The question addressed was at which pressure the lattice parameter a of Mo4SeS7 (P3m1) attains 3.176 Å, within 0.001 Å. It was answered by MACE-MPA-0+D3(BJ) calculations performed with MACE 0.3.16. Runs are available at 0, 1, 2, 3 and 4 GPa only.

At 0 GPa, a value of 3.187 Å was obtained in the first run. A value that is too high has been obtained up to this point. Since pressure usually shortens the lattice parameters, the setting 2 GPa is selected next, and the result is 3.174 Å.

The target falls between the values obtained at 0 GPa and 2 GPa. An intermediate run at 1 GPa gave 3.180 Å. No setting reaches the target within the tolerance. The target of 3.176 Å lies between the results for the neighbouring settings 1 GPa and 2 GPa, but neither result is close enough. The closest is obtained with 2 GPa, at 3.174 Å. A straight line between the two results reaches the target at about 1.7 GPa.